This problem asks for the biaxial strain in the (001) plane that brings the minimum direct gap of TiPbO4 (Cmmm) to 0.743 eV, within 0.020 eV. Each run is an LDA calculation in VASP 6.6.1. Calculations can be carried out only at the following settings: -1.2, 0, +1.2 and +2.4 %.

The first run, at -1.2 %, gives 0.938 eV.
The first run, at the extreme setting, gave a value that was too high, which leaves only one direction open. The run at 0 % comes next and yields 0.853 eV.
A straight line through the last two runs reaches the target at about +1.6 %. The nearest available setting is +1.2 %, which gives 0.771 eV.
The direction was correct but the step was insufficient. At +2.4 %, further along, the result is 0.696 eV.
Neither +1.2 % nor +2.4 % gives a result within the tolerance, although the target of 0.743 eV lies between them and they are neighbours among the available settings. The nearer one is +1.2 %, with 0.771 eV. By linear interpolation, the target would be reached at about +1.6 %.